For Si5Ge3 (P-43m), the strain along [110] under uniaxial stress is sought at which the band gap equals 0.88 eV within 0.01 eV. All runs use r2SCANh in VASP. All structures were first relaxed with PBEsol. Runs exist for -2.25, -1.5, -0.75 and 0 % only.

The search begins at 0 %, with a result of 1.14 eV. Too high a value at the very first setting, which lies at one end of the range, leaves settings on one side only. Of these, -1.5 % is tried next and gives 0.97 eV.

A straight line through the last two runs reaches the target at about -2.29 %. The nearest available setting is -2.25 %, which gives 0.89 eV. Here the result is close enough to 0.88 eV to fall within the tolerance, which ends the search.